To find the biaxial strain in the (0001) plane that gives K2GeF6 (P-3m1) a band gap of 9.374 eV within 0.004 eV, I ran a series of mBJ calculations with VASP. I took the structures from an earlier relaxation with PBEsol. Only a fixed set of settings could be run, namely -1.2, 0, +1.2 and +2.4 %.

The starting point was 0 %, where the value came out as 9.349 eV. Too low a value and no indication of direction led to a second run, at +2.4 %, which yielded 9.290 eV.

A linear estimate from the last two results puts the target near -1.0 %. I used the closest available setting, -1.2 %, which gave 9.374 eV. With this value inside the tolerance, I ended the search, having made three runs.